This section searches 14 crystals that contain boron for a crystal with a volume per atom of 13.70 Å³, allowing a deviation of 0.30 Å³. Calculations with r2SCAN+rVV10 in VASP 6.6.1 are carried out for one candidate after another.

The following table gives the known mean atomic mass of every candidate.

```
candidate  structure  mean atomic mass (u)
Al5BN6         P-62m                    19
BS         NiAs type                    21
Al3B5N8         Amm2                    15
BN          P6_3/mmc                    12
BN               R3m                    12
GaB5AsN5        P3m1                    22
BN          wurtzite                    12
BAs             Fmm2                    43
AlB3Sb2N2       P3m1                    41
Ga2BSbN2        P3m1                    50
Pd5B          I4/mmm                    90
B2PN              Cm                    17
Ga3B3SbN5       P3m1                    36
AlB2SbN2          Cm                    33
```

Earlier results for crystals that contain boron show that those with a higher mean atomic mass mostly have a larger volume per atom. This guides the choice of candidates.

The calculation for Ga3B3SbN5, the first candidate, gives 10.60 Å³. The value falls short of the target. The next choice is Ga2BSbN2, which has a higher mean atomic mass of 50 u, and the calculation gives 13.92 Å³. That result is within the tolerance, so this is the crystal that was sought.